Finding the biaxial strain in the (001) plane that gives ZrHf2TiO8 (C2/m) a set minimum direct gap

Using evGW0@r2SCAN in VASP, we searched for the biaxial strain in the (001) plane giving a minimum direct gap of 4.74 eV for ZrHf2TiO8 (C2/m), to within 0.01 eV. Structural relaxation had been done separately, with HSE06. Only the settings 0, +0.5, +1 and +1.5 % were accessible to the calculations.

The first run, at 0 %, gave 4.81 eV. With the first run at one end of the range and its value too high, the remaining settings all lay on one side. We ran +1 % next and obtained 4.74 eV. This was within the tolerance, and the search ended after two runs.